We seek the biaxial strain in the (0001) plane for which the minimum direct gap of LiHF2 (R-3m) equals 8.324 eV within 0.010 eV. The calculations are done with PBE using VASP. The set of possible settings was limited to -2, -1, 0, +1 and +2 %.

The first run, at 0 %, gives 8.270 eV. This is too low. One run does not show which direction to go, so a second run is made at +2 %. It gives 8.114 eV. Fitting a straight line to the last two runs points to about -0.7 %. We take -1 % as the nearest option. The result is 8.329 eV. The tolerance is met, and the search stops after three runs.